For NiPd2Pt5Si8 (Pm), the strain along [010] under uniaxial stress is to be found at which the volume per atom equals 15.05 Å³ within 0.01 Å³. Runs are made with PBE in the unnamed code. Calculations are available only at the settings -1.2, 0, +1.2 and +2.4 %.

The search is begun at −1.2 %, where 14.87 Å³ is found.
The current value being too low, the next setting is taken on the side indicated by the fact that stretching a crystal usually gives it more volume. At +1.2 %, 14.98 Å³ is found.
From a straight line through the two latest points, the target is expected at about +2.7 %. A run at +2.4 %, the nearest possible setting, gives 15.05 Å³.
Agreement with the target within the tolerance is reached, and the search is closed, three runs having been made.

The following table lists every run mentioned in the preceding text, in the sequence in which the runs were made.

| strain (%) | volume per atom (Å³) |
|---|---|
| −1.2 | 14.87 |
| 1.2 | 14.98 |
| 2.4 | 15.05 |